Adjustment of biaxial strain in the (001) plane to reach a chosen density for SnPb3O4 (I4mm)

This section determines the biaxial strain in the (001) plane at which the density of SnPb3O4 (I4mm) reaches 8.46 g/cm³, within 0.01 g/cm³. The answer is obtained from rev-vdW-DF2 calculations in Quantum ESPRESSO 7.5. The available runs are restricted to the settings -2.4, -1.2, 0, +1.2 and +2.4 %.

At 0 %, the first run yields 8.40 g/cm³.
As the current value is too low and stretching a crystal usually lowers its density, the search moves to −1.2 %. The result there is 8.45 g/cm³.
The value is within the tolerance of the target, so the search stops here, after two runs in total.